Take Mn3Ni7PdPt (Pmmm). Which pressure gives it a density of 10.047 g/cm³, to within 0.020 g/cm³? We'll find out by running PET-OMat-S in UPET. Runs are possible at 0, 1.5, 3 and 6 GPa. That's the full list.

At 0 GPa, the result is 9.973 g/cm³. That's our starting point.

Our value is too low. Because pressure raises the density, the next step is 3 GPa. It gives 10.148 g/cm³.

Put a straight line through those two points. The target sits at roughly 1.3 GPa. We run 1.5 GPa, the nearest setting, and get 10.060 g/cm³.

That is inside the tolerance. We end the search after three runs.

The table below lists every run so far, in order.

```
pressure (GPa),density (g/cm³)
0,9.973
3,10.148
1.5,10.060
```